To find the biaxial strain in the (001) plane that gives PdPt5SiGe2 (Amm2) a density of 14.924 g/cm³ (within 0.010 g/cm³), we ran a series of MACE-MPA-0 calculations in MACE. Keep in mind that the calculations are available at 0, +0.8, +1.6 and +2.4 % and at no other settings.

At 0 %, the result is 15.069 g/cm³. The current value is too high, and stretching a crystal usually lowers its density. This points to +1.6 % as the next setting. The run gives 14.918 g/cm³.

That meets the target within the tolerance, which ends the search after two runs. For reference, interpolating between the runs puts exactly 14.924 g/cm³ at about +1.536 %.